Setting the thickness of a film with (11-20) faces to reach a wanted surface energy for InAg (WC type)

Here is a search problem. For InAg (WC type), at which thickness of a film with (11-20) faces does the surface energy come to 0.81 J/m² within 0.01 J/m²? The runs use LDA in SIESTA. Only the settings 4.8, 6.4, 7.9 and 9.5 Å are open to us, so we work with these.

The first run, at 9.5 Å, gives 0.72 J/m².
We began at one end of the range and got a value below the target. The search can only continue in one direction now. Trying 7.9 Å gives 0.73 J/m².
Still short of the target after a step in the right direction. We try 4.8 Å, further on, and get 0.94 J/m².
Now the target is bracketed by 4.8 Å and 7.9 Å. We pick 6.4 Å, between the two, and get 0.81 J/m².
This meets the target of 0.81 J/m² within the tolerance, which took four runs in all.